# Matching a prescribed density within crystals of space group P4/mmm that contain chlorine

Which of 9 crystals of space group P4/mmm that contain chlorine has a density of 2.0 g/cm³, to within 0.1 g/cm³? The density is obtained candidate by candidate from PBE calculations in VASP 6.6.1.

For each candidate, the mean atomic mass is available in advance:

```json
[
  {"candidate": "CdCl", "mean atomic mass (u)": 73.9},
  {"candidate": "WTe3Cl2", "mean atomic mass (u)": 106.3},
  {"candidate": "SrBeCl4", "mean atomic mass (u)": 39.7},
  {"candidate": "Li5Cl3", "mean atomic mass (u)": 17.6},
  {"candidate": "Be3B2Cl3", "mean atomic mass (u)": 19.4},
  {"candidate": "RbHfCl5", "mean atomic mass (u)": 63.0},
  {"candidate": "RbCl2", "mean atomic mass (u)": 52.1},
  {"candidate": "Cl", "mean atomic mass (u)": 35.5},
  {"candidate": "ScCl", "mean atomic mass (u)": 40.2}
]
```

Earlier calculations on crystals of space group P4/mmm that contain chlorine indicate that mean atomic mass and density mostly rise together: a higher mean atomic mass usually accompanies a higher density. The candidates are chosen accordingly.

Calculated first, RbHfCl5 has a density of 4.2 g/cm³.

This is too high, so a crystal with a lower mean atomic mass is taken next: Li5Cl3, whose mean atomic mass is 17.6 u. It gives 1.5 g/cm³.

The last two results, taken on a straight line, point to a mean atomic mass of about 26.0 u. The closest remaining crystal, Be3B2Cl3 with 19.4 u, gives 2.0 g/cm³.

The result matches the target of 2.0 g/cm³ within the tolerance, so this is the crystal that was looked for.